We look for the strain along [0001] under uniaxial stress that brings the minimum direct gap of SiC (wurtzite) to 3.884 eV within 0.007 eV, using WC in FLEUR. We take the crystal structures from an earlier relaxation with PBE. Runs are possible at -1, -0.5, 0, +0.5 and +1 %, and at no other setting.

A first run at 0 % returns 3.853 eV. That is too low, and one run does not show which way to go, so we try +1 %. It gives 3.921 eV. A straight line through the last two runs reaches the target at about +0.46 %. The nearest available setting, +0.5 %, gives 3.888 eV. That is close enough to the target 3.884 eV, and the search ends. It takes three runs in total.